The target was a maximum zone-centre phonon frequency without LO shift of 556.7 cm⁻¹, with a tolerance of 9.0 cm⁻¹, and the candidates were 10 crystals of space group P-6 that contain nitrogen. Each run used MACE-MPA-0 in MACE and covered a single candidate.

Each candidate's bulk modulus had been calculated earlier. The values were as follows.

| candidate | bulk modulus (GPa) |
|---|---|
| Zr3Si3N8 | 100.7 |
| Hf3Si3N8 | 140.1 |
| Ge3Sn3N8 | 120.9 |
| Ta2NbN3 | 361.8 |
| HfMoCN | 240.6 |
| TiTaWN3 | 291.1 |
| Hf2Ti3CrN6 | 212.4 |
| Si3Pb3N8 | 65.0 |
| Ti3Si3N8 | 122.4 |
| TaCrN2 | 242.7 |

Among crystals of space group P-6 that contain nitrogen, earlier results showed that the maximum zone-centre phonon frequency without LO shift was mostly lower where the bulk modulus was higher. The search followed this trend.

1. Starting with Hf3Si3N8, we found a maximum zone-centre phonon frequency without LO shift of 787.7 cm⁻¹.
2. Since the last result was too high, a candidate with a higher bulk modulus was taken. For Ta2NbN3 (361.8 GPa), 546.8 cm⁻¹ was obtained.
3. The last value fell short of the target, so TiTaWN3, with its lower bulk modulus of 291.1 GPa, was calculated next, giving 572.7 cm⁻¹.

After three runs, the search was stopped. The results gathered and the guiding rule placed the bulk modulus of the wanted crystal between 291.1 GPa and 361.8 GPa, but no remaining candidate had a value there. Of the crystals computed, Ta2NbN3 came closest, with 546.8 cm⁻¹.